The question addressed is which of 9 crystals that contain arsenic reaches a maximum atomic spin moment of 6.77 μB, within 0.20 μB. The maximum atomic spin moment is obtained candidate by candidate from PBE+U calculations in VASP.

Values of the volume per atom from earlier calculations are listed below for all candidates.

| candidate | structure | volume per atom (Å³) |
|---|---|---|
| CaCr2As2O10 | Fddd | 12.2 |
| EuIr2As2 | P3_221 | 21.0 |
| NaFeAsO4 | R-3 | 14.5 |
| GdFe4As12 | Im-3 | 17.1 |
| Al2Fe2As2O9 | Pbam | 12.8 |
| LiCrAsO4 | Pnma | 11.6 |
| Na3Gd3IrAs4 | P6_3mc | 24.0 |
| NiCuAs2O7 | P2_1 | 13.6 |
| Mn2FeAsO7 | Cm | 12.8 |

Earlier results for crystals that contain arsenic show that those with a larger volume per atom mostly have a larger maximum atomic spin moment. This guides the choice of candidates. The first candidate is NiCuAs2O7, with a calculated maximum atomic spin moment of 1.80 μB. This is too low, so a crystal with a larger volume per atom is taken next. The choice is EuIr2As2, with a volume per atom of 21.0 Å³, and it gives 6.72 μB. This result matches the target within the tolerance, so the crystal is the one being looked for. The search required two runs.